For HfTiPb2O6 (Pmm2), the mean nearest-neighbour distance should reach 2.0489 Å, give or take 0.0010 Å. The setting varied is the biaxial strain in the (001) plane, and each run uses MACE-MPA-0 in MACE 0.3.16. Runs are available only at the following settings: -1.6, -0.8, 0, +0.8 and +1.6 %.

Starting at 0 %, the calculation gives 2.0595 Å. So far the result is too high. It is known that stretching a crystal usually moves its atoms apart, which points the search toward -0.8 %. That run gives 2.0534 Å. From a straight line through the two latest results, the target should be reached at roughly -1.39 %. At -1.6 %, the nearest setting available, the result is 2.0464 Å. Here the search runs out of settings. The result for -1.6 % and the result for -0.8 % sit on either side of 2.0489 Å, but neither is within the tolerance. Of the two, -1.6 % comes closest with 2.0464 Å. Joining the two results with a straight line reaches 2.0489 Å near -1.31 %.